Calculations with PET-OMAD-S in UPET were performed for one candidate at a time, in order to identify among 13 crystals of space group I-4 that contain sulfur one whose shear modulus is 19 GPa, within 1 GPa.

Earlier calculations have provided the mean nearest-neighbour distance for each candidate. These values are given below.

| candidate | mean nearest-neighbour distance (Å) |
|---|---|
| TiSnS4 | 2.288 |
| GaCu2BS4 | 2.064 |
| AlPS4 | 2.094 |
| NaSrLiGeS4 | 2.416 |
| BPS4 | 1.945 |
| Li2CuPS4 | 2.181 |
| Li2AlBS4 | 2.097 |
| ZrSnS4 | 2.407 |
| SnPbS4 | 2.431 |
| GaAg2BS4 | 2.121 |
| ZnIn2S4 | 2.376 |
| Ga2CdS4 | 2.319 |
| HfSnS4 | 2.392 |

Among crystals of space group I-4 that contain sulfur, a larger mean nearest-neighbour distance has been found in earlier results to go mostly with a lower shear modulus, and the choice of candidates was guided accordingly.

The calculation for Ga2CdS4, taken first, gave 23 GPa. The target having been exceeded, ZnIn2S4 was chosen for its larger mean nearest-neighbour distance of 2.376 Å. Its calculation gave 18 GPa. The result matches the target of 19 GPa, and the search among the crystals was ended.